### Finding the biaxial strain in the (001) plane that gives La2AlPtSn2 (Imm2) a chosen mean nearest-neighbour distance

At what biaxial strain in the (001) plane does the mean nearest-neighbour distance of La2AlPtSn2 (Imm2) come to 2.901 Å, within 0.001 Å? I answered this with rev-vdW-DF2 calculations in CP2K. Only a fixed set of settings was available for the calculations, namely 0, +0.8, +1.6 and +2.4 %, so the answer has to be one of these.

The search began with a run at 0 %, giving 2.885 Å. It is known that stretching a crystal usually moves its atoms apart. As the result up to this point was too low, this pointed towards +1.6 %, which gave 2.902 Å. This lies close enough to the target of 2.901 Å, and the search was therefore stopped after two runs.